At which strain along [001] under uniaxial stress does the volume per atom of Sc4AlN5 (I4/m) reach 10.638 Å³, within 0.007 Å³? We answer this with PBEsol calculations in VASP 6.6.1. Runs can be performed at -0.75, 0, +0.75 and +1.5 %, but not at any intermediate setting.

We start at +0.75 %, which gives 10.733 Å³. So far the value is too high. We know that stretching a crystal usually gives it more volume, so the search continues with -0.75 % and obtains 10.642 Å³. This matches the target of 10.638 Å³ within the tolerance, so the search ends.